Question: at which pressure does the lattice parameter a of ZnAg2SnS4 (I-42m) reach 5.3557 Å, within 0.0080 Å? The answer is obtained from HSE06 calculations in VASP. Calculations are available only at 0, 1.5, 3, 4.5 and 6 GPa.

Run 1: 0 GPa, result 5.5105 Å. It is known that pressure usually shortens the lattice parameters. As the value so far is too high, the search continued with 3 GPa. The result was 5.4135 Å. The straight line through the previous two results meets the target at roughly 4.8 GPa, so the next run is at 4.5 GPa, the closest setting available. It gives 5.3722 Å. Right direction, insufficient step. Continuing to 6 GPa gives 5.3302 Å. The target 5.3557 Å lies between the results for 4.5 GPa and 6 GPa, which are adjacent settings. Neither is within the tolerance. Of the two, 4.5 GPa is closer (5.3722 Å). A straight line between them gives about 5.1 GPa for the target.